Which biaxial strain in the (0001) plane brings the maximum zone-centre phonon frequency without LO shift of GaAlP2 (R3m) to 454.90 cm⁻¹, within 1.00 cm⁻¹, was established by successive PBEsol calculations with VASP 6.6.1. Calculations are available only at -3.6, -2.4, -1.2 and 0 %, so the search is confined to these settings.

The first calculation, at -2.4 %, gives 462.08 cm⁻¹.

Since the value exceeds the target and one run gives no indication of direction, the next calculation is placed at -1.2 %, yielding 454.71 cm⁻¹.

This is close enough to the target of 454.90 cm⁻¹, and the search ended after two runs.